Finding the strain along [010] under uniaxial stress at which CsPbBr3 (Amm2) reaches a wanted mean nearest-neighbour distance

For CsPbBr3 (Amm2), we ask which strain along [010] under uniaxial stress gives a mean nearest-neighbour distance of 3.109 Å, with a tolerance of 0.001 Å, and answer it with PBEsol runs in VASP. Runs can be performed at -1.2, 0, +1.2 and +2.4 %, but not at any intermediate setting.

We start at +2.4 %, which gives 3.115 Å.

Given that stretching a crystal usually moves its atoms apart, we step from a result that is too high to 0 %. There we find 3.104 Å.

The last two runs suggest, on a straight line, a setting of about +1.1 %. We use +1.2 % and get 3.109 Å.

The result falls within the tolerance, and no further runs are needed.

The table below lists all runs described above, in the order in which they were made.

```
strain (%)  mean nearest-neighbour distance (Å)
2.4                                       3.115
0                                         3.104
1.2                                       3.109
```